Which crystal should we pick? The candidates are 15 films with (110) faces. The goal is a surface energy of 2.66 J/m², within 0.10 J/m². We compute the surface energy of each candidate separately, with LDA in the unnamed code.

The table below lists the mean nearest-neighbour distance for each candidate. These values come from earlier calculations.

```
candidate	crystal structure	film	mean nearest-neighbour distance (Å)
NiCu(110)	P4/mmm	10.3 Å	2.41
AlN(110)	zinc blende	9.2 Å	1.83
Ti2InAg(110)	P4mm	7.0 Å	2.73
SiS2(110)	I-42d	13.3 Å	2.09
Ti2Ag(110)	I4/mmm	4.0 Å	2.64
MnZnS2(110)	P4/mmm	4.9 Å	2.40
RuSi(110)	CsCl type	6.1 Å	2.47
FeSi(110)	CsCl type	13.5 Å	2.31
BN(110)	zinc blende	15.3 Å	1.52
AlAgTe2(110)	I-42d	13.2 Å	2.61
NiSiAs(110)	half-Heusler	9.9 Å	2.33
Fe3CoB2(110)	Fmm2	8.8 Å	2.03
NiCu2(110)	fluorite	5.6 Å	2.27
In4Se3(110)	Pnnm	9.3 Å	2.70
CaF2(110)	fluorite	20.7 Å	2.28
```

Among films with (110) faces, a larger mean nearest-neighbour distance mostly goes with a lower surface energy. This guides our choice.

Our first calculation is for AlAgTe2(110). It gives 0.41 J/m². Since the value is too low, a crystal with a smaller mean nearest-neighbour distance is chosen next. This is AlN(110), with 1.83 Å, and it gives 2.61 J/m². We have found the crystal we were looking for. The search is over.